**Tuning the minimum direct gap of Mg2TeS (P3m1) by biaxial strain in the (0001) plane**

I sought the biaxial strain in the (0001) plane at which the minimum direct gap of Mg2TeS (P3m1) comes to 1.81 eV with a tolerance of 0.02 eV, running RPBE calculations in GPAW at several settings. I did not relax the structures with the method used for the properties but beforehand, with PBEsol. Calculations are available only at the following settings: -2, -1, 0, +1 and +2 %.

At -1 %, the starting point, the result is 1.57 eV. This is too low. Since one run does not tell me in which direction to move, I made a second run at -2 %, which gives 1.48 eV. A linear estimate from the last two results places the target near +1.7 %. I therefore ran at +2 %, the closest setting available, which gives 1.81 eV. That is close enough to 1.81 eV, and the search is complete.